At what strain along [0001] under uniaxial stress does the volume per atom of Li2HfWO6 (R3) come to 11.084 Å³, within a tolerance of 0.008 Å³? This is settled by calculations at the PBE level in VASP 6.6.1. Calculations are, however, available only at 0, +1.2, +2.4 and +3.6 %, so the answer must be drawn from these settings alone.

At 0 %, the calculation yields 10.912 Å³. It is known that stretching a crystal usually gives it more volume. As the result obtained so far is too low, the search moves accordingly to +1.2 %, where the value is 10.966 Å³. Taking the last two results to lie on a straight line gives an estimate of about +3.8 %, and the run is made at the nearest available setting, +3.6 %. It gives 11.079 Å³. As this is within the tolerance of the target, the search is complete, having required three runs in all.